The task is to find the biaxial strain in the (0001) plane at which the in-plane stress of Ru (hcp) reaches 2.83 GPa, within 0.60 GPa. This is answered by calculations with optB88-vdW in CP2K 2026.2. The settings for which runs can be made are limited to -1, -0.5, +0.5 and +1 %. Values between or beyond these cannot be calculated.

The search begins at -1 %, where the result is -6.74 GPa. The current value is too low. It is known that more stretching needs more tensile stress, so the search continues with +0.5 %, which yields 3.01 GPa.

This is within the tolerance, and the search ends here. By interpolation between the runs, a value of exactly 2.83 GPa corresponds to about +0.472 %.